The task is to find the biaxial strain in the (10-10) plane at which AlSb (wurtzite) has an in-plane stress of 1.73 GPa, to within 0.20 GPa, using calculations with PET-OMat-S in UPET. The calculations in this exercise can only be run at the following settings: -2, -1, +1 and +2 %.

Our first run is at -1 %, and it comes out at -1.00 GPa. Our current result is too low, and we know that more stretching needs more tensile stress. This tells us which side of the range to search, and the next run, with +2 %, gives 1.84 GPa.

That is close enough to the target of 1.73 GPa, and the search stops after two runs. Interpolated between the runs, the setting for exactly 1.73 GPa comes out at around +1.88 %.